# A target surface energy among films that contain tellurium

The search covers 10 films that contain tellurium for a surface energy of 0.366 J/m², within 0.020 J/m². Each candidate is run separately with SevenNet-0+D3(BJ) in SevenNet.

Each candidate's mean nearest-neighbour distance, taken from earlier calculations:

| candidate | crystal structure | film | mean nearest-neighbour distance (Å) |
|---|---|---|---|
| ZnHg2Te2Se(100) | I-4m2 | 4.5 Å | 2.603 |
| CsLiTeO4(100) | I-4 | 9.1 Å | 2.016 |
| ZnCdTe2(11-20) | P3m1 | 8.8 Å | 2.665 |
| GaCuTe2(110) | I-42d | 4.2 Å | 2.543 |
| FeTeSe(100) | Pmn2_1 | 5.6 Å | 2.284 |
| ReTeS(001) | F-43m | 5.1 Å | 2.460 |
| CdTe(10-10) | wurtzite | 12.1 Å | 2.788 |
| Zn6Te5Se(100) | C2 | 6.4 Å | 2.536 |
| LaTeF(100) | P4/nmm | 8.5 Å | 2.626 |
| ZnTe(10-10) | wurtzite | 3.7 Å | 2.585 |

Earlier results for films that contain tellurium show that a larger mean nearest-neighbour distance mostly goes with a lower surface energy, which guides the choice.

First candidate: LaTeF(100), with a surface energy of 0.805 J/m². To come down, the next choice is CdTe(10-10), whose mean nearest-neighbour distance of 2.788 Å is larger. It gives 0.312 J/m². The result is too low. Next comes ZnCdTe2(11-20), whose mean nearest-neighbour distance is smaller (2.665 Å). It gives 0.322 J/m². Search closed without a match. The results so far and the search rule place the wanted crystal at a mean nearest-neighbour distance between 2.626 Å and 2.665 Å, but none of the untried candidates falls in that range. The closest result was that of ZnCdTe2(11-20), at 0.322 J/m².